## Screening crystals that contain molybdenum for a target Young's modulus

The question is which of 11 crystals that contain molybdenum has a Young's modulus of 318 GPa, within 10 GPa. The Young's modulus is calculated for one candidate at a time, with PET-OMat-S in UPET.

We already have the formation energy of each candidate from earlier calculations. The values are as follows.

```
candidate	structure	formation energy (eV/atom)
Ag3Mo5	C2/m	0.5063
Ga7Mo	Fm-3m	0.0966
W3MoSi8	C2/m	-0.3722
Nb2VMoSi8	P4/mmm	-0.4292
W2MoSi6	C2/m	-0.3826
W4Mo3	C2/m	-0.0090
Mo3GeSnC3	P3m1	0.5547
TiAl4Ag2Mo	P4/mmm	-0.0086
Ta2MoCN2	P-6m2	-0.6769
Ti3Mo	Fm-3m	0.0010
ZnMo3N	Pm-3m	-0.1109
```

For crystals that contain molybdenum, earlier results link formation energy and Young's modulus. When the formation energy is higher, the Young's modulus is mostly lower. This guides the search.

The first candidate is TiAl4Ag2Mo. Its Young's modulus comes out at 95 GPa. This result is too low. A crystal with a lower formation energy is tried next. That is Nb2VMoSi8, with a formation energy of −0.4292 eV/atom. It gives 292 GPa. This is below the target. A lower formation energy should help. Ta2MoCN2 has a formation energy of −0.6769 eV/atom, and its result is 471 GPa. The search ends here without a match. The results so far, together with the rule that guided the search, place the wanted formation energy between −0.6769 eV/atom and −0.4292 eV/atom. None of the untried candidates has a formation energy in that range. The closest result was that of Nb2VMoSi8, at 292 GPa.